## Setting biaxial strain in the (11-20) plane to reach a chosen density in ZrSi4GeN8 (R3m)

This brief records a search for the biaxial strain in the (11-20) plane that brings the density of ZrSi4GeN8 (R3m) to 4.589 g/cm³, to within 0.010 g/cm³, using PBE as implemented in VASP. Calculations are available only at the following settings: -1, 0, +1 and +2 %.

A first calculation is made at 0 %, with the result 4.738 g/cm³. At this stage the result is too high. It is known that stretching a crystal usually lowers its density. The search therefore moves to +1 %, where the value is 4.666 g/cm³. A linear estimate from the last two results places the target near +2.1 %. At +2 %, the closest setting available, the value is 4.594 g/cm³. This lies within the tolerance, and the search ends here.